Calculations with PBE+D3(BJ) in VASP were made, one candidate at a time, to find which of 9 point defects in crystals that contain hafnium had a change in volume per atom of -1.58 % within 0.10 %. The table below lists the distance to the site's neighbours of each candidate, taken from earlier calculations.

```
candidate	crystal structure	defect	mean distance to neighbours (Å)
ZrHfSe2S2	P3m1	N-doped, cell of 24 atoms	2.067
Hf2Te2SeS	P3m1	Zr-doped, cell of 36 atoms	2.870
HfPtSe3S	P3m1	I-doped, cell of 24 atoms	2.699
HfPtSe2S2	Pm	Sb-doped, cell of 24 atoms	2.935
HfTiSe3S	P3m1	As-doped, cell of 24 atoms	2.555
HfTiSe2S2	P-3m1	Nb-doped, cell of 24 atoms	2.599
ZrHf3Se8	P2/m	V-doped, cell of 24 atoms	2.560
Hf4Se7S	Cm	Sb-doped, cell of 24 atoms	2.930
HfPtSnSe6	P3m1	Bi-doped, cell of 36 atoms	2.837
```

The candidates were ordered using earlier results for point defects in crystals that contain hafnium: in those, a larger distance to the site's neighbours mostly meant a larger change in volume per atom.

For I-doped HfPtSe3S, the first candidate, the change in volume per atom came out as 1.33 %. Being too high, the result pointed to a smaller distance to the site's neighbours. N-doped ZrHfSe2S2 (2.067 Å) was calculated next and gave -1.64 %. This crystal met the target within the tolerance, so the search ended here.